The task was to find the biaxial strain in the (0001) plane at which the mean nearest-neighbour distance of AlGaIn5N7 (R3m) reached 2.085 Å, within 0.002 Å. This was answered with calculations using MACE-MPA-0 in MACE. The available settings were -2.4, -1.2, 0, +1.2 and +2.4 %, and no runs were made at other values.

Starting at 0 %, the calculation returned 2.070 Å. The result was too low, and it is known that stretching a crystal usually moves its atoms apart. The search therefore moved to +1.2 %, which gave 2.081 Å. Since the last step had not gone far enough, the next run was at +2.4 %. The result was 2.091 Å. No setting met the requirement. The neighbouring settings +1.2 % and +2.4 % gave results on either side of 2.085 Å, and both were outside the tolerance. +1.2 % came closest, at 2.081 Å, and linear interpolation placed the target at roughly +1.7 %.

The table below lists all runs described above, in the order in which they were made.

| strain (%) | mean nearest-neighbour distance (Å) |
|---|---|
| 0 | 2.070 |
| 1.2 | 2.081 |
| 2.4 | 2.091 |